# Searching among crystals of space group Pnma for a given maximum atomic spin moment

Which of the 14 crystals of space group Pnma has a maximum atomic spin moment of 2.69 μB, within 0.20 μB? We calculate the maximum atomic spin moment of one candidate after another with PBE+U in VASP 6.6.1.

For reference, the table lists the volume per atom of each candidate, taken from earlier calculations.

\begin{tabular}{lr}
\hline
candidate & volume per atom (Å³) \\
\hline
CsVO2F2 & 21.9 \\
GdOsB2 & 12.8 \\
CaGd2Se4 & 27.9 \\
EuInPd & 24.9 \\
HfMnO3 & 12.0 \\
CoRhBO4 & 9.7 \\
Co2BO3F & 10.3 \\
EuSb2S4 & 24.7 \\
EuMgTl & 30.3 \\
MnSnBO4 & 13.2 \\
Eu2AlGe3 & 25.1 \\
NaMnSiO4 & 11.5 \\
LiCrGeO4 & 10.6 \\
LiNiNO4 & 11.8 \\
\hline
\end{tabular}

Since earlier results for crystals of space group Pnma show that a larger volume per atom mostly comes with a larger maximum atomic spin moment, we choose the next candidate with this in mind. For the first candidate, EuInPd, the calculation gives 6.74 μB. Since the result is above the target, we turn to a crystal with a smaller volume per atom, namely NaMnSiO4 (11.5 Å³). It gives 3.90 μB. The value is too high. A smaller volume per atom should help, so we take CoRhBO4, whose volume per atom is 9.7 Å³, and obtain 2.71 μB. We have therefore found the crystal in question and can stop here.